Task: find the share of Se replaced by S that gave Ni3Se4 (C2/m) a lattice parameter c of 6.0910 Å, to within 0.0020 Å. The calculations were done with PBEsol in the unnamed code. Only 0, 6.25, 12.5 and 25 % were open to calculation, so the answer had to be chosen from among these values.

At 0 %, the first calculation gave 6.1162 Å.

With the first run at the end of the available range and its result too high, every remaining candidate lay on one side. We took 12.5 % next and obtained 6.0912 Å.

With the result inside the tolerance around the target of 6.0910 Å, the search finished after two runs.